This search asks which of 9 films that contain scandium reaches an electron affinity of 2.89 eV, with a tolerance of 0.10 eV. The calculations use PBE in SIESTA 5.4.2 and treat the candidates one by one. The table below lists the mean nearest-neighbour distance of all candidates, taken from calculations done earlier.

```
candidate             crystal structure                    film  mean nearest-neighbour distance (Å)
ScN(001)                      rock salt                   6.8 Å                                2.205
Y2ScGaN4(11-20)                       –  8 Å, Ga at the surface                                2.064
Sc2BiBrO4(101)                   P4/mmm                  10.8 Å                                2.146
Lu2Sc2BiSb2As(11-20)                  –  9 Å, As at the surface                                2.823
Y2ScAlN4(11-20)                       –  8 Å, Al at the surface                                2.020
ScInCdO4(11-20)                     R3m                   7.0 Å                                2.095
YScO3(11-20)                       P3m1                   7.1 Å                                2.074
ScInN2(010)                        Pmmn                   6.9 Å                                2.262
CaSc2CO2(100)                    I4/mmm                   3.9 Å                                2.103
```

A helpful pattern comes from earlier results for films that contain scandium: when the mean nearest-neighbour distance is larger, the electron affinity is mostly larger too. We use this to decide where to look. A first calculation for YScO3(11-20) gives 1.12 eV. This is too low, so we next try a crystal with a larger mean nearest-neighbour distance: ScInN2(010), whose mean nearest-neighbour distance is 2.262 Å. It gives 2.88 eV. This crystal therefore meets the target of 2.89 eV within the tolerance, and the search stops after two runs.